**Finding the uniaxial strain along z that gives GaP (zinc blende) a chosen minimum direct gap**

Problem: find the uniaxial strain along z for which the calculated minimum direct gap of GaP (zinc blende) lies within 0.01 eV of 1.59 eV. Method: LDA, in the unnamed plane-wave code. Only the following settings are available for runs: -3, -2.5, -1, -0.5, 0, +1, +1.5, +2, +2.5 and +3 %.

Starting at -0.5 %, we find 1.90 eV. The first value lies above the target. To learn which way to move, we add a run at +2 %, giving 1.67 eV. From a straight line through the last two points we estimate +2.87 %. The closest setting available is +3 %, giving 1.57 eV. The target lies between the results at +2 % and +3 %, so we try +2.5 %, which lies between them. It gives 1.62 eV. No setting meets the target of 1.59 eV. Its value lies between the results for the neighbouring settings +2.5 % and +3 %, but both miss the tolerance. The nearer one is +3 %, which gives 1.57 eV. Interpolating linearly between them, the target would be reached at about +2.80 %.

The runs discussed so far are summarised below, in the sequence in which they were performed.

| strain (%) | minimum direct gap (eV) |
|---|---|
| -0.5 | 1.90 |
| 2 | 1.67 |
| 3 | 1.57 |
| 2.5 | 1.62 |